**Adjustment of pressure to reach a set lattice parameter c for CdHgAsCl (P3m1)**

The aim was to find the pressure at which the lattice parameter c of CdHgAsCl (P3m1) reached 7.047 Å, within 0.008 Å. This was determined by calculations with PBE in VASP. The available settings were limited to 0, 0.5, 1 and 1.5 GPa, and no runs were made at other values.

The search began at 0 GPa, where the calculation gave 7.096 Å. It was known that pressure usually shortens the lattice parameters. As the value was too high, 0.5 GPa was chosen next, and it gave 7.043 Å. With this value inside the tolerance, the search was complete after two runs. Interpolation between the runs placed the exact value of 7.047 Å at roughly 0.462 GPa.